Goal: which of 9 crystals that contain oxygen has an elastic constant C11 of 202.72 GPa, within 8.00 GPa? Elastic constant C11 calculated one candidate at a time, with MACE-MPA-0 in MACE 0.3.16. Below is the formation energy for every candidate, taken from earlier calculations.

```
candidate    structure  formation energy (eV/atom)
CeTiSO2         P4/mmm                      -2.577
CaAl2PbO6       P4/mmm                      -2.362
Ba2ScBiO6       P4/mmm                      -2.507
Sr2Mg3As2O2     I4/mmm                      -1.728
La2ScInO6           R3                      -3.157
YNbGe2O8           I-4                      -2.450
Na2O             Pn-3m                      -1.047
Mg2Zn2SnO5         R3m                      -1.915
CaTiSeO2        P4/mmm                      -2.366
```

For crystals that contain oxygen, a higher formation energy mostly goes with a lower elastic constant C11. That is from earlier results. We use it to pick the next candidate. First candidate: CeTiSO2. Elastic constant C11: 274.67 GPa. Over target, so higher formation energy next. Candidate CaTiSeO2, formation energy -2.366 eV/atom. Result: 278.84 GPa. CaTiSeO2 moved away from the target, against the rule of thumb. So formation energy is not all that counts. Search continues. Over target, so higher formation energy next. Candidate Mg2Zn2SnO5, formation energy -1.915 eV/atom. Result: 87.85 GPa. From the last two results, a straight line points to a formation energy of about -2.186 eV/atom. Ran CaAl2PbO6 (-2.362 eV/atom): 204.82 GPa. The crystal we looked for is found. The search ends.